Which biaxial strain in the (001) plane brings the volume per atom of CoNiSi4 (P4/mmm) to 12.557 Å³ within 0.020 Å³? Runs with PBEsol in VASP answer this. The available settings are -1, 0, +1 and +2 %. No other settings can be run.

We start at 0 %. The result is 12.649 Å³. The current value is too high, and stretching a crystal usually gives it more volume. We therefore try -1 % and get 12.550 Å³. That is close enough to 12.557 Å³. The search stops after two runs.